I am looking for a crystal among 11 crystals that contain oxygen whose formation energy is 0.58 eV/atom, give or take 0.07 eV/atom. Each candidate is calculated separately with PBE in Quantum ESPRESSO 7.5.

The table below lists the volume per atom of each candidate from earlier calculations.

```
candidate   structure  volume per atom (Å³)
TiMnZnO4         Imma                  11.4
NbCuWO6            R3                  12.3
KBiO3             R-3                  17.9
Ti2O        CdI2 type                  12.3
La5YO9           P3m1                  16.2
In2Cd3GeO8         Cm                  14.1
AlBiO3            R3c                  11.5
Hf2SiSnO8         P-1                  11.4
LiAlO2            R3m                   9.1
HfTi2NbO8        Pmmm                  11.6
Tl2CO            P3m1                  19.2
```

Among crystals that contain oxygen, a larger volume per atom has mostly gone with a higher formation energy in earlier results, so I chose the next candidate on that basis.

First run: KBiO3, giving -1.17 eV/atom.

The value lies below the target, which points to a larger volume per atom. The next candidate is Tl2CO, with 19.2 Å³, and it yields 0.56 eV/atom.

This is the crystal I was looking for, so the search ends here.